Using SIESTA with vdW-DF-C09, we calculate the Fermi velocity of 14 crystals of two elements, one at a time, until one reaches 4.6 ×10⁵ m/s within 0.1 ×10⁵ m/s. The geometries used here come from earlier relaxations with PBE.

For all candidates, the mean atomic mass is known in advance:

| candidate | structure | mean atomic mass (u) |
|---|---|---|
| FeNi | R-3m | 57.3 |
| CoPt | R-3m | 127.0 |
| FeNi | WC type | 57.3 |
| GaCo | CsCl type | 64.3 |
| FeNi | P4/mmm | 57.3 |
| CoRh | R-3m | 80.9 |
| CrN | WC type | 33.0 |
| FeMo2 | Fmmm | 82.6 |
| PtTe | R-3m | 161.3 |
| Ti3Ag | Cu3Au type | 62.9 |
| Co2Ru | CdI2 type | 73.0 |
| FeNi | C2/m | 57.3 |
| GaRu | CsCl type | 85.4 |
| FePt | P4/mmm | 125.5 |

For crystals of two elements, earlier results suggest that the Fermi velocity is mostly higher where the mean atomic mass is higher, and the search follows this trend. The first candidate is FeNi (R-3m), with a Fermi velocity of 3.4 ×10⁵ m/s. The value is too low, and GaRu, having a higher mean atomic mass of 85.4 u, is therefore examined. It gives 4.6 ×10⁵ m/s. That matches the target of 4.6 ×10⁵ m/s, so this is the crystal sought.